Which of the 16 crystals of space group P4/mmm has an elastic constant C33 of 213.26 GPa, within 20.00 GPa? To answer this, candidates were calculated one after another with MACE-MPA-0 in MACE.

The volume per atom of each candidate, as obtained in earlier calculations, appears in the table below.

| candidate | volume per atom (Å³) |
|---|---|
| BaCaHf2O6 | 14.33 |
| SiSnSb2 | 24.15 |
| WMoO6 | 14.34 |
| ScGaN2 | 10.82 |
| Ti5Ni3 | 14.48 |
| HfTaNb2C4 | 11.62 |
| TiNbPC | 12.82 |
| AlInIr6 | 15.12 |
| Fe6Pd5Pt | 14.04 |
| ZrVAl6 | 15.87 |
| ZrNbRu2 | 16.90 |
| Zr2BC | 14.04 |
| Ba2HfRuO6 | 14.21 |
| TiNbAsC | 14.08 |
| Cr2FeSnC | 12.07 |
| Cu6PbSb | 15.10 |

Among crystals of space group P4/mmm, earlier results show that a larger volume per atom generally goes with a lower elastic constant C33. This trend guided the choice of candidates.

We began with Cu6PbSb, for which the elastic constant C33 was calculated to be 128.30 GPa. To raise the value, a candidate with a smaller volume per atom was selected. Fe6Pd5Pt, with 14.04 Å³, gave 232.17 GPa. This crystal thus satisfies the target of 213.26 GPa and concludes the search.